# Finding the share of V replaced by Mn at which VFeCoSi (F-43m) reaches a given density

For VFeCoSi (F-43m), the density depends on the share of V replaced by Mn. The aim is a density of 7.24 g/cm³, within 0.02 g/cm³. We calculate it with PET-OMat-S in UPET 0.3.1. Calculations are available only at the following settings: 0, 25, 50, 75 and 100 %.

We begin at 0 %. The result is 7.13 g/cm³. The value from the first run is too low. That run used the outermost setting, so nothing lies further in that direction. We therefore turn to 50 %, and obtain 7.31 g/cm³. Drawing a straight line through the last two points, we expect the target near 31 %. The run at 25 %, the nearest setting, gives 7.23 g/cm³. The result is close enough to 7.24 g/cm³. The search is complete after three runs.